# A search for a set maximum zone-centre phonon frequency without LO shift across crystals of space group Pmmm that contain silicon

Goal: pick, from 12 crystals of space group Pmmm that contain silicon, a crystal with a maximum zone-centre phonon frequency without LO shift of 415.79 cm⁻¹ within 4.00 cm⁻¹. The maximum zone-centre phonon frequency without LO shift comes from PET-OMAD-S runs in UPET, one candidate at a time.

For each candidate, the mean nearest-neighbour distance is known from earlier calculations and appears in the following table.

| candidate | mean nearest-neighbour distance (Å) |
|---|---|
| Hf2SiGe | 2.71 |
| ZrVPd2Si4 | 2.61 |
| HfTi2NbSi4 | 2.60 |
| Ti3TaSi2Ge2 | 2.59 |
| Zr2HfNbSi4 | 2.67 |
| Ti3WSi4 | 2.55 |
| Hf2TaVSi4 | 2.57 |
| Zr2SiGe | 2.74 |
| Ti2SiGe | 2.62 |
| ZrMoSi2 | 2.62 |
| Hf2SiGeO8 | 1.93 |
| Ta2SiGe | 2.60 |

Among crystals of space group Pmmm that contain silicon, those with a larger mean nearest-neighbour distance mostly have a lower maximum zone-centre phonon frequency without LO shift, according to earlier results. We use this to choose the next candidate. The first candidate is Ta2SiGe, with a maximum zone-centre phonon frequency without LO shift of 355.89 cm⁻¹. Too low. The next choice is Ti3WSi4, with a smaller mean nearest-neighbour distance of 2.55 Å, and it returns 416.73 cm⁻¹. This crystal meets the target of 415.79 cm⁻¹, so the search ends after two runs.